BiSbTe3 (P2_1/m): finding the biaxial strain in the (001) plane that gives the wanted strain normal to the plane

This page records a search for the biaxial strain in the (001) plane that brings the strain normal to the plane of BiSbTe3 (P2_1/m) to −0.6 % (tolerance 0.1 %), using LDA in VASP 6.6.1. Runs are possible at -1, -0.5, +0.5 and +1 % and at no other settings.

I began with +1 % and got −1.3 %. The result so far is too low. Since a crystal that is stretched in a plane usually gets thinner across it, I moved to +0.5 %, which gives −0.6 %. That is close enough to −0.6 %, so I ended the search here.